### Step by step: choosing the strain along [100] under uniaxial stress for a wanted transverse strain in FeCo3Ni3Ru (P-4m2)

Using MACE-MPA-0 in MACE, we will search for the strain along [100] under uniaxial stress at which the transverse strain of FeCo3Ni3Ru (P-4m2) comes to -0.32 %, allowing a deviation of 0.07 %. For this question, the allowed settings are -2, -1, +1 and +2 %. A run at any other setting is not possible.

To begin, a run at -1 % yields 0.37 %. So far the value is too high. Since a crystal that is stretched in one direction usually shrinks across it, the next setting should lie on the side this points to, so we try +1 %. It gives -0.34 %. At +1 % the result of -0.34 % meets the target, and the search ends after two runs. By interpolating between the runs, we estimate that exactly -0.32 % is reached at about +0.94 %.